Which of 9 crystals that contain indium has a band gap of 1.63 eV, within 0.20 eV? The band gap is calculated for one candidate at a time, with HSE03 in the unnamed code. The geometries were taken from an earlier relaxation with PBEsol. Known values of the mean atomic mass for the candidates are given in the following table.

| candidate | structure | mean atomic mass (u) |
|---|---|---|
| ScInO3 | R3c | 42 |
| InAu12Sb3 | Fmm2 | 178 |
| Cs2YInBr6 | Fm-3m | 95 |
| In6Sb3As2P | P3m1 | 103 |
| AlGaInAs3 | C222_1 | 73 |
| Al2In2Sb3As | Cmm2 | 90 |
| Y2ScInN4 | C2/m | 49 |
| YInF6 | P4/mmm | 40 |
| Y2ScInN4 | R3m | 49 |

The choice was guided by earlier results for crystals that contain indium, in which the band gap is mostly smaller where the mean atomic mass is higher.

1. For the first candidate, AlGaInAs3, a value of 1.26 eV is found.
2. The last value lies below the target. Moving to a lower mean atomic mass, Y2ScInN4 (C2/m) (49 u) is calculated, and 1.77 eV is obtained.

The target 1.63 eV is thereby met, so this crystal was taken as the one looked for.